## Which thickness of a film with (0001) faces gives the wanted quasiparticle mass enhancement for Co (hcp)

This search looks for the thickness of a film with (0001) faces that gives Co (hcp) a quasiparticle mass enhancement of 2.54. The tolerance is 0.02. Each run uses PBEsol+DMFT in w2dynamics 1.1.5 on the bands of Quantum ESPRESSO 7.5. Before these calculations, the structures had been relaxed with PBEsol. The calculations assume a paramagnet at 600 K. Only 6, 9.9, 13.9 and 17.9 Å can be used. Other settings are not available for runs.

At 9.9 Å, the first calculation gives 2.27. Too low so far. To find the direction, the next run is at 6 Å. The result is 2.54. The target is met. The search ends here, after two runs.